The aim is to find the strain along the line at right angles to a shortest lattice vector under uniaxial stress at which GeSb2Te3Se (single layer) has a minimum direct gap of 0.50 eV, to within 0.02 eV. I use LDA in GPAW. I used structures that had already been relaxed with PBEsol. The settings I can compute are limited to 0, +1.2, +2.4 and +3.6 %.

I start at 0 % and obtain 0.83 eV.

My first run used the setting at one end of the range, and its result came out too high. That leaves only settings on one side, so I ran +2.4 % next, which gives 0.57 eV.

The linear estimate from the last two runs is about +3.0 %. I run the closest setting, +3.6 %, and get 0.51 eV.

This meets the target within the tolerance, which ends the search after three runs.